A maximum gap near the Fermi level of 0.471 eV, within 0.070 eV, is sought among 9 silver-doped crystals. Candidates are calculated one after another with r2SCAN in the unnamed plane-wave code.

The distance to the site's neighbours of every candidate is known from earlier calculations. It is listed in the following table.

| candidate | crystal structure | defect | mean distance to neighbours (Å) |
|---|---|---|---|
| Mg7ZnS8 | Cmmm | Ag-doped, cell of 48 atoms | 2.64 |
| Zn4CdTe4Se | Imm2 | Ag-doped, cell of 50 atoms | 2.70 |
| BaTiO3 | Amm2 | Ag-doped, cell of 40 atoms | 2.11 |
| Pb2SeS | P4/mmm | Ag-doped, cell of 32 atoms | 2.97 |
| ZnSe | wurtzite | Ag-doped, cell of 36 atoms | 2.58 |
| ZrO2 | Pca2_1 | Ag-doped, cell of 24 atoms | 2.24 |
| Al2O3 | R-3c | Ag-doped, cell of 70 atoms | 2.10 |
| MgHgS2 | Cm | Ag-doped, cell of 32 atoms | 2.51 |
| LaYCuAuO4 | P-6m2 | Ag-doped, cell of 48 atoms | 2.01 |

For silver-doped crystals, earlier results link a larger distance to the site's neighbours with a smaller maximum gap near the Fermi level in most cases. The choice of the next candidate followed this rule.

The search begins with Ag-doped ZrO2, which gives 3.009 eV. This exceeds the target. Ag-doped Zn4CdTe4Se is chosen next, since its distance to the site's neighbours of 2.70 Å is larger. The result is 1.551 eV. This is too high. A crystal with a larger distance to the site's neighbours is next. This is Ag-doped Pb2SeS, with a distance to the site's neighbours of 2.97 Å. It gives 0.431 eV. This is the crystal that was looked for. No further crystals were checked.